**Adjusting the pressure to obtain a given lattice parameter a in GdN (rock salt)**

At which pressure does the lattice parameter a of GdN (rock salt) come to 4.948 Å, within 0.006 Å? I answered this with calculations using SevenNet-l3i5 in SevenNet 0.13.0. Only 0, 4, 8 and 12 GPa can be used as settings.

The first run, at 8 GPa, gives 4.911 Å.

I found the value to be too low. As pressure usually shortens the lattice parameters, the next setting to try was 4 GPa, and it gave 4.947 Å.

That is close enough to the target of 4.948 Å, and no further runs were needed.